# Thickness of a film with (100) faces as a control parameter for the minimum direct gap of KAg2AsO4 (I-42m)

The aim was to identify the thickness of a film with (100) faces at which KAg2AsO4 (I-42m) has a minimum direct gap of 0.994 eV, within 0.020 eV. To this end, r2SCAN calculations were carried out with the unnamed code. Only the settings 5.9, 8.8, 11.8 and 14.7 Å could be sampled in the calculations.

A first run at 14.7 Å gave 0.920 eV.

The first run was performed at an end of the range of settings and fell short of the target. The remaining candidates therefore lay on one side only, and the calculation was repeated with 8.8 Å, giving 1.121 eV.

The runs at 8.8 Å and 14.7 Å lie on either side of the target. An intermediate setting, 11.8 Å, was therefore used, and 1.000 eV was obtained.

Agreement within the tolerance was thereby reached after three runs, and the search was ended.

The following table collects every run described in this section, in the sequence in which it was carried out.

\begin{tabular}{lr}
\hline
thickness (Å) & minimum direct gap (eV) \\
\hline
14.7 & 0.920 \\
8.8 & 1.121 \\
11.8 & 1.000 \\
\hline
\end{tabular}